Using PBE in VASP, we looked for the biaxial strain in the (001) plane at which the density of states near the Fermi level of Fe (I4/mmm) equals 1.276 states/eV per atom to within 0.010 states/eV per atom. Runs are only possible at the following settings: -1, 0, +1 and +2 %.

Starting from +1 %, the result is 1.350 states/eV per atom. That is above the target. To see which way the value moves, we also ran at 0 % and obtained 1.281 states/eV per atom. That is close enough to the target of 1.276 states/eV per atom, and no further runs are needed.